### Matching a desired electron affinity within a set of films that contain silver

Here we search 10 films that contain silver for one with an electron affinity of 4.291 eV, accepting a deviation of 0.070 eV. The calculations, made one candidate at a time, use LDA in VASP. These calculations start from crystal structures that had been relaxed with r2SCAN. The table below lists the band gap of each candidate, as known from earlier calculations.

```
candidate       crystal structure                     film  band gap (eV)
Ag2S3(010)                   Fdd2                   12.3 Å          1.256
CuAgCl2(001)                    –  11 Å, Cu at the surface          0.332
AgCl(001)                       –  11 Å, Ag at the surface          0.862
NaAgCl2(001)                    –  11 Å, Na at the surface          1.574
InAgSe2(110)                I-42d                   10.7 Å          0.898
InAgS2(010)                Pna2_1                   16.3 Å          0.816
CsAgCl2(001)                 Cmcm                   11.1 Å          2.529
TlAgTe(010)                  Pnma                    9.7 Å          0.884
TlAgSe(010)                  Pnma                   11.5 Å          0.920
LiAgCl2(10-10)               R-3m                    8.6 Å          1.795
```

To choose among the candidates, we can draw on earlier results for films that contain silver. In these, crystals with a larger band gap mostly have a smaller electron affinity. The first candidate is CuAgCl2(001), with a calculated electron affinity of 5.274 eV. Since the value is too high, the next candidate should have a larger band gap. We take Ag2S3(010) (1.256 eV) and find 4.272 eV. Since the value lies within the tolerance, this is the crystal we set out to find. In total the search required two runs.